The aim is an effective hole mass of 0.92 mₑ (within 0.03 mₑ) among 10 crystals of three elements. AM05 calculations in ABINIT treat one candidate at a time.

The table below lists the band gap of each candidate, known from earlier calculations.

```json
[
  {"candidate": "HfSiC2", "structure": "P3m1", "band gap (eV)": 1.196},
  {"candidate": "TaIrSi", "structure": "half-Heusler", "band gap (eV)": 0.733},
  {"candidate": "TaIrGe", "structure": "half-Heusler", "band gap (eV)": 0.893},
  {"candidate": "TaIrSn", "structure": "half-Heusler", "band gap (eV)": 0.938},
  {"candidate": "BaNaF3", "structure": "cubic perovskite", "band gap (eV)": 6.124},
  {"candidate": "SrMgO2", "structure": "P4/mmm", "band gap (eV)": 1.891},
  {"candidate": "Al3AsP2", "structure": "Imm2", "band gap (eV)": 1.412},
  {"candidate": "Sr2SeS", "structure": "P4/mmm", "band gap (eV)": 2.247},
  {"candidate": "GaAlN2", "structure": "P3m1", "band gap (eV)": 2.850},
  {"candidate": "Li2CN2", "structure": "I4/mmm", "band gap (eV)": 3.849}
]
```

Among crystals of three elements, a larger band gap has mostly gone with a larger effective hole mass in earlier results. The choice of candidates follows this trend.

We begin with SrMgO2, obtaining 1.04 mₑ.

A smaller band gap is needed, and HfSiC2 (1.196 eV) is calculated next, returning 0.91 mₑ.

This crystal is the one sought, and the search ends after two runs.